# The mean nearest-neighbour distance of ZrO2 (P4_2/nmc) as a function of strain along [001] under uniaxial stress

We search for the strain along [001] under uniaxial stress that brings the mean nearest-neighbour distance of ZrO2 (P4_2/nmc) to 2.099 Å, with a tolerance of 0.001 Å. Each run uses CHGNet 0.3.0 in the chgnet package. The calculations can be set up for the following settings and no others: -1, 0, +1 and +2 %.

We start at −1 % and obtain 2.105 Å. The first result, taken at an end of the range, was too high. This leaves only one direction open. Running with +1 % gives 2.094 Å. The linear estimate from the last two runs is about +0.1 %. We use the closest setting, 0 %, and get 2.099 Å. The value is close enough to the target, so the search ends after three runs.